# Tuning the lattice parameter a of W5Mo2N7 (P-6m2) by pressure

To find the pressure at which the lattice parameter a of W5Mo2N7 (P-6m2) comes to 2.814 Å within 0.001 Å, we ran MACE-MPA-0 calculations in MACE. Calculations could be set up at 0, 2, 4 and 6 GPa and at no other settings.

The first run, at 6 GPa, gave 2.805 Å. Because pressure usually shortens the lattice parameters and the last result was too low, the next setting followed directly: 4 GPa. Its run gave 2.809 Å. A straight line through the last two runs reached the target at about 1.5 GPa. The nearest available setting was 2 GPa, which gave 2.813 Å. With that, the target was met and the search was closed.